### Which of the crystals that contain nitrogen has the wanted mean nearest-neighbour distance?

Which of 13 crystals that contain nitrogen has a mean nearest-neighbour distance of 1.995 Å, within 0.020 Å? We calculate the mean nearest-neighbour distance with PBE in the unnamed code, one candidate at a time.

The following table shows the known mean atomic mass of each candidate.

```
candidate,structure,mean atomic mass (u)
ZrNbAlN3,I4mm,42.19
ScAl2GaB2N6,Cm,22.86
Sc2InN3,C2/m,41.13
Fe7CoN2,P4/mmm,47.79
YAl2N3,Cmcm,30.82
InAlN2,Cm,42.45
Hf2CN,C2/m,95.75
ScBN2,Cm,20.95
Sc6Al2CN,Fm-3m,34.97
Ga2InB3P3N3,P31m,35.14
Si9Ge3N16,P1,24.81
Co8CN,Fm-3m,49.75
Al2Ga3In3N8,Cm,44.98
```

For crystals that contain nitrogen, a higher mean atomic mass has mostly gone together with a larger mean nearest-neighbour distance in earlier results, and this helps us decide which candidate to try.

The search starts with Sc2InN3, which gives 2.255 Å. The value lies above the target. We therefore choose a crystal with a lower mean atomic mass, namely ScBN2 (20.95 u), which gives 1.709 Å. Drawing a straight line through the previous two points, the target should be near a mean atomic mass of 31.52 u. The nearest remaining candidate is YAl2N3, at 30.82 u, which gives 1.996 Å. This crystal is the one we were looking for, so the search ends after three runs.